Using CHGNet 0.3.0 in the chgnet package, I searched for the strain along [001] under uniaxial stress at which Zr2N2O (P1) has a density of 5.73 g/cm³, within 0.01 g/cm³. The answer has to come from runs at -4.5, -3, -1.5 and 0 %, as I cannot run at any other setting.

I started at 0 %, which gives 5.70 g/cm³. The current value is too low. From physics, stretching a crystal usually lowers its density. The next setting is therefore -3 %, and there the value is 5.77 g/cm³. Taking the last two runs and joining them by a straight line gives about -1.3 % for the target. Running -1.5 %, the closest available, gives 5.73 g/cm³. With this result the search is finished, after three runs in total.